Calculations with PET-MAD-S 1.6 in UPET 0.3.1 were used to find the pressure giving Sr2ZrTiO6 (P4/mmm) a volume per atom of 12.76 Å³, within 0.02 Å³. Runs were possible only at the following settings: 0, 2, 4 and 6 GPa.

The search began at 2 GPa, which gave 12.91 Å³. The result up to this point was too high, and pressure lowers the volume per atom. The search therefore went on with 6 GPa, which gave 12.64 Å³. The last two runs, joined by a straight line, met the target near 4.2 GPa. The next run used 4 GPa, as near as was available, and gave 12.77 Å³. The value lay within the tolerance, which ended the search.